The task is to find the pressure at which the minimum direct gap of CO2 (rutile) reaches 7.99 eV, within 0.04 eV. mBEEF calculations in VASP 6.6.1 provide the answer. We relax all structures with HSE06+D3 before these calculations. We can run calculations only at 0, 1, 2 and 4 GPa.

The first run, at 0 GPa, gives 7.50 eV.

Because the first run sits at an end of the range and falls short, the search continues on the one remaining side. Setting 2 GPa follows and yields 7.98 eV.

The result lies within the tolerance, which ends the search after two runs.